For CoPd3 (P4/mmm), the aim is to locate the pressure at which the density equals 11.71 g/cm³ within 0.05 g/cm³. The runs below were done with EAM in LAMMPS. Calculations for this entry are available only at 0, 4, 8 and 16 GPa.

At 0 GPa, the starting point, the calculation yields 11.08 g/cm³.

Given that pressure raises the density, a result that is too low calls for a move toward 4 GPa. The run there gives 11.34 g/cm³.

By a linear estimate from the last two runs, the target should lie near 9.7 GPa. Using the closest available setting, 8 GPa, gives 11.69 g/cm³.

The value is close enough to the target of 11.71 g/cm³, which ends the search after three runs.